The task: find one of 12 crystals that contain gallium whose electronic permittivity is 5.8, within 0.2. We calculate candidates one by one with PBE in VASP 6.6.1.

Here is the minimum direct gap of each candidate, as known from earlier calculations.

```
candidate,minimum direct gap (eV)
Al3GaAs2P2 (Pmm2),1.48
ScAlGaN3 (Imm2),2.04
Al3Ga2As2P3 (Imm2),1.63
GaPO4 (I-4),4.86
Al2GaInP4 (P-42m),1.56
Al3Ga2P5 (I-4m2),1.65
YSc2GaN4 (R3m),1.50
Al3Ga2InP6 (P31m),1.57
GaN (NiAs type),1.32
AlGa5N6 (P31m),2.09
AlGaInP3 (Imm2),1.36
GaAlN2 (Pmc2_1),2.84
```

Earlier data on crystals that contain gallium show a trend. Those with a larger minimum direct gap mostly have a lower electronic permittivity. We let this trend guide the search.

The first candidate is AlGaInP3. Its electronic permittivity comes out as 10.0. Above the target. Next comes GaAlN2, with a larger minimum direct gap of 2.84 eV. It gives 5.2. The value falls short. We choose AlGa5N6, whose minimum direct gap of 2.09 eV is smaller. The calculation yields 5.7. This is the crystal we are looking for, so the search ends.